# Adjusting the strain along [001] under uniaxial stress to obtain a target minimum direct gap for Al5AsP4 (I-4)

To locate the strain along [001] under uniaxial stress giving a minimum direct gap of 1.77 eV (within 0.01 eV) for Al5AsP4 (I-4), a series of PBEsol calculations was run in PySCF. Structural relaxation had been carried out beforehand with r2SCAN, and those structures were used without change. The grid of settings comprised -2.4, -1.2, 0, +1.2 and +2.4 % only.

A first calculation was made at -2.4 % and gave 1.98 eV. Since the result from the extreme setting used first was too high, all remaining candidates lay on one side of it. The run with -1.2 % followed and yielded 1.91 eV.

The straight line through the previous two runs crossed the target at about +1.2 %. At +1.2 %, the setting nearest to this, the value was 1.77 eV. This agreed with the target of 1.77 eV within the tolerance, and no more runs were needed after three runs.